# A screen of crystals that contain nitrogen for a chosen band gap

Target: a band gap of 2.5 eV, within 0.1 eV, from a pool of 10 crystals that contain nitrogen. Each run covers one candidate, using LDA in GPAW. The structures had been relaxed beforehand with r2SCAN.

Each candidate's mean atomic mass is known beforehand and given below.

| candidate | structure | mean atomic mass (u) |
|---|---|---|
| AlGa3B2N6 | Cm | 28 |
| Al5InN6 | Cm | 28 |
| TiRuWN3 | Pm | 62 |
| TiWN2 | P-6m2 | 65 |
| ScIn3N4 | P-43m | 56 |
| LiZnN | half-Heusler | 29 |
| ZrBN2Cl | I-4m2 | 33 |
| Zr2Ta3NbN3 | Cm | 96 |
| HfNbN2 | C2 | 75 |
| GaN | R-3m | 42 |

Guiding the search is a trend seen earlier in crystals that contain nitrogen, whose members with a higher mean atomic mass mostly show a smaller band gap. A first run on Al5InN6 yields 2.7 eV. Above target, so we choose a higher mean atomic mass. ZrBN2Cl (33 u) gives 2.5 eV. With this result, the crystal that was looked for is found after two runs.